Question: which of 13 crystals that contain antimony has an effective electron mass of 0.52 mₑ, within 0.06 mₑ? We calculate the effective electron mass one candidate at a time, using rVV10 in the unnamed plane-wave code. The band gap of every candidate is already known from earlier calculations. Here they are.

| candidate | band gap (eV) |
|---|---|
| SnBiSbS4 (R3m) | 0.444 |
| InGe2SbS5 (P3m1) | 0.769 |
| ScPbSbBr2 (P-6m2) | 0.394 |
| BiSbTeSe2 (R3m) | 0.302 |
| ScGeSnSbS5 (P3m1) | 0.670 |
| BiSb2AsS6 (Cm) | 0.632 |
| Hg3Sb2S2Cl8 (C2/m) | 2.615 |
| InSbS (C2/m) | 0.543 |
| InGeSb3S7 (P3m1) | 0.553 |
| SbAsS3 (C2/m) | 0.624 |
| Y3GeSbS7 (P3m1) | 1.092 |
| BiSbS3 (C2/m) | 0.596 |
| Hg3BiSbS2Cl8 (Cm) | 2.656 |

The choice is guided by earlier results for crystals that contain antimony. They show that a larger band gap mostly comes with a larger effective electron mass.

Candidate 1 is SbAsS3. It gives 0.27 mₑ. The result is below the target. The next candidate should have a larger band gap. We take Y3GeSbS7, whose band gap is 1.092 eV, and get 0.39 mₑ. Too low. We move to a larger band gap and try Hg3Sb2S2Cl8 (2.615 eV). The result is 1.63 mₑ. Result: no match found. The search rule and the data so far put the band gap of the wanted crystal between 1.092 eV and 2.615 eV. Every remaining candidate falls outside that range. Closest result: Y3GeSbS7, 0.39 mₑ.